Setting biaxial strain in the (0001) plane so that In5AsP4 (R3m) has the wanted mean nearest-neighbour distance

GFN1-xTB calculations in tblite are used to find the biaxial strain in the (0001) plane at which In5AsP4 (R3m) has a mean nearest-neighbour distance of 2.558 Å, to within 0.002 Å. Only the settings -3, -1.5, 0, +1.5 and +3 % are open for runs.

Run 1 at 0 % yields 2.586 Å.

So far the result is too high. Because stretching a crystal usually moves its atoms apart, the search moves to -3 %. The result there is 2.557 Å.

This meets the target within the tolerance, and no further runs are needed.

Exactly 2.558 Å corresponds to about -2.90 %, by interpolation.